Candidate selection for a required bulk modulus among crystals that contain germanium

We require a crystal, from 13 crystals that contain germanium, whose bulk modulus is 196.9 GPa (tolerance 5.0 GPa). Each candidate is calculated in turn with CP2K 2026.2 at the PBE level.

The mean nearest-neighbour distance of each candidate is known from earlier calculations and is listed below.

```
candidate          structure  mean nearest-neighbour distance (Å)
TiVGe4                  F222                               2.6128
SiGe4Sn                 P3m1                               2.4982
Si3Ge5                 P-43m                               2.4404
Ge3Sn3Pb4               Imm2                               2.7950
ZrGeO3      cubic perovskite                               2.2419
SiGe9                   Imm2                               2.4717
Ge3Pb                   C2/m                               2.5785
SiGe4Pb3               P-43m                               2.6029
SiGe2SnO8               Pmmm                               1.8981
GeSn3Pb2                Imm2                               2.8554
Ge3Sn                  P-4m2                               2.5706
Ge2SeS                  R-3m                               2.7612
HfTiCo4Ge4              Cmmm                               2.4275
```

Among crystals that contain germanium, a larger mean nearest-neighbour distance has generally gone with a lower bulk modulus in earlier results, and the search is steered accordingly.

First candidate: Ge3Pb, giving a bulk modulus of 44.5 GPa. This is below the target, so a crystal with a smaller mean nearest-neighbour distance was chosen next: SiGe2SnO8, whose mean nearest-neighbour distance is 1.8981 Å. It gives 194.2 GPa. That identifies the crystal sought. The search is complete after two runs.